Runs with PBEsol in SIESTA determine at which pressure the density of states near the Fermi level of Cs2MnAuCl6 (P-3m1) comes to 0.404 states/eV per atom, within 0.010 states/eV per atom. Structures were relaxed beforehand with PBE. The settings open to calculation are 0, 2, 4, 6 and 8 GPa, and no others.

The first run, at 0 GPa, gives 0.605 states/eV per atom.

Because the first run, at the end of the range, already came out too high, the search moves to the remaining side and continues with 4 GPa: 0.404 states/eV per atom. The result is within the tolerance, and the search stops.